Goal: among 10 crystals of space group P6_3/mmc, find one whose maximum atomic spin moment is 1.7 μB within 0.1 μB. Method: PBE calculations in FLEUR, one candidate after another.

From earlier calculations, the density of states near the Fermi level of every candidate is already known:

| candidate | DOS within 0.2 eV of the Fermi level (states/eV per atom) |
|---|---|
| Co3Mo | 0.82 |
| Mn3Sn | 0.86 |
| Ni3Pd | 2.05 |
| FeGe | 1.04 |
| MnZn3 | 0.44 |
| MnCoGe | 0.78 |
| InCoO3 | 0.58 |
| Fe3Sn | 0.64 |
| Co | 0.92 |
| V3Ga | 1.43 |

To decide which candidate to try, we use what is known about crystals of space group P6_3/mmc. Earlier results show that those with a higher density of states near the Fermi level mostly have a smaller maximum atomic spin moment.

The first calculation is for Fe3Sn and gives 2.4 μB. This is too high, so the next candidate should have a higher density of states near the Fermi level. We take Co, whose density of states near the Fermi level is 0.92 states/eV per atom. It gives 1.7 μB. This matches the target of 1.7 μB within the tolerance, so this crystal is the one we are looking for.